### Searching films that contain oxygen for a target electron affinity

Here I try to find, out of 10 films that contain oxygen, one whose electron affinity is 4.3 eV within 0.1 eV. Each candidate is calculated separately with RPBE in SIESTA 5.4.2. The geometries used here had been relaxed with PBEsol in advance.

For each candidate, the band gap is available from earlier calculations:

| candidate | crystal structure | film | band gap (eV) |
|---|---|---|---|
| TiO2(110) | C2/m | 10.7 Å | 2.8 |
| ZrHfO4(001) | P2/c | 5.3 Å | 3.8 |
| ScPO4(110) | I4_1/amd | 4.7 Å | 4.1 |
| GeSnO4(001) | P2_1/c | 4.9 Å | 1.1 |
| LaCuSeO(100) | P4/nmm | 4.0 Å | 1.3 |
| LaLuY2O6(11-20) | P3m1 | 5.5 Å | 3.1 |
| AlIn2Cu3O6(100) | C2/m | 15.2 Å | 0.5 |
| Nb2O5(100) | C2/m | 6.4 Å | 1.7 |
| InCu3O2(0001) | R-3m | 13.0 Å | 0.3 |
| HfTiO4(100) | C2/m | 10.1 Å | 2.3 |

My choice was guided by earlier results for films that contain oxygen. In these, a larger band gap mostly comes with a smaller electron affinity.

My first calculation is for ScPO4(110) and gives 3.5 eV. The result is too low. I move to a smaller band gap and try LaLuY2O6(11-20) (3.1 eV), which gives 0.6 eV. The result for LaLuY2O6(11-20) moved away from the target, against the rule of thumb, so the band gap is not all that counts. I continue the search. To bring the value up, I pick AlIn2Cu3O6(100), with a smaller band gap (0.5 eV), and get 4.2 eV. This crystal meets the target of 4.3 eV, which ends the search.